Below, the pressure is varied for MgCdNF (P3m1) until its volume per atom lies within 0.090 Å³ of 14.503 Å³. The calculations were done in VASP with PBEsol. Calculations are available only at the following settings: 0, 1.5, 3 and 6 GPa.

The search begins with a run at 0 GPa. The result is 15.291 Å³. The value so far is too high. Since pressure lowers the volume per atom, the next run moves to 1.5 GPa, which gives 15.014 Å³.

A linear estimate from the last two runs puts the target near 4.3 GPa. We use the closest available setting, 3 GPa, and get 14.763 Å³. From a linear estimate based on the last two runs, the target should lie at about 4.6 GPa. Running at 6 GPa, the closest available setting, gives 14.319 Å³. The target of 14.503 Å³ lies between the results for 3 GPa and 6 GPa, two neighbouring settings, and neither comes close enough. The best available is 6 GPa at 14.319 Å³. Interpolating linearly between them puts the target at roughly 4.8 GPa.

For reference, all of these runs are collected in the following table, in the order they were carried out.

| pressure (GPa) | volume per atom (Å³) |
|---|---|
| 0 | 15.291 |
| 1.5 | 15.014 |
| 3 | 14.763 |
| 6 | 14.319 |